Calculations with PBE in VASP 6.6.1 are used to identify which of 10 crystals of space group I-42d reaches a Debye temperature of 473.8 K, within 20.0 K. The candidates are treated one at a time. The table below gives the known mean atomic mass of every candidate.

```json
[
  {"candidate": "SiSe2", "mean atomic mass (u)": 62.01},
  {"candidate": "CdCl2", "mean atomic mass (u)": 61.10},
  {"candidate": "HfSe2", "mean atomic mass (u)": 112.14},
  {"candidate": "BeSiAs2", "mean atomic mass (u)": 46.74},
  {"candidate": "LiBS2", "mean atomic mass (u)": 20.47},
  {"candidate": "ZnCdSe2", "mean atomic mass (u)": 83.93},
  {"candidate": "SiPbC2", "mean atomic mass (u)": 64.83},
  {"candidate": "LiInSe2", "mean atomic mass (u)": 69.93},
  {"candidate": "GeSe2", "mean atomic mass (u)": 76.86},
  {"candidate": "MgHfAs2", "mean atomic mass (u)": 88.16}
]
```

Earlier results for crystals of space group I-42d show that those with a higher mean atomic mass mostly have a lower Debye temperature, and this guides the choice among the candidates.

1. The first candidate is LiBS2, whose Debye temperature comes out as 557.7 K.
2. The last result lies above the target, which points to a crystal with a higher mean atomic mass. BeSiAs2, at 46.74 u, produces 463.9 K.

This crystal is therefore the one sought, and the search ends here.